Searching among crystals that contain selenium for a given band gap

Which of 9 crystals that contain selenium has a band gap of 0.50 eV, within 0.05 eV? To find out, the band gap is calculated with LDA in ABINIT for one candidate at a time. Relaxation of the crystal structures had been carried out with PBEsol before the present calculations. Already available for all candidates is the mean atomic mass, listed in the following table.

```json
[
  {"candidate": "Cd2SeS (R3m)", "mean atomic mass (u)": 84},
  {"candidate": "GeSe (wurtzite)", "mean atomic mass (u)": 76},
  {"candidate": "GeSe (zinc blende)", "mean atomic mass (u)": 76},
  {"candidate": "Zn4Se3S (P-4m2)", "mean atomic mass (u)": 66},
  {"candidate": "Hg4Te3Se (P-4m2)", "mean atomic mass (u)": 158},
  {"candidate": "Mg2SeS (P3m1)", "mean atomic mass (u)": 40},
  {"candidate": "ScBiSeO2 (I4mm)", "mean atomic mass (u)": 73},
  {"candidate": "HfSnSe (P4/nmm)", "mean atomic mass (u)": 125},
  {"candidate": "In2Se3 (R-3c)", "mean atomic mass (u)": 93}
]
```

Previous results for crystals that contain selenium indicate that a higher mean atomic mass mostly comes with a smaller band gap. Candidates are chosen with this in mind. We begin with ScBiSeO2, which gives 1.27 eV. With the last value too high, Cd2SeS is taken next, as its mean atomic mass (84 u) is higher. The calculation yields 0.45 eV. Since this falls within the tolerance, the search is complete and this crystal is the answer.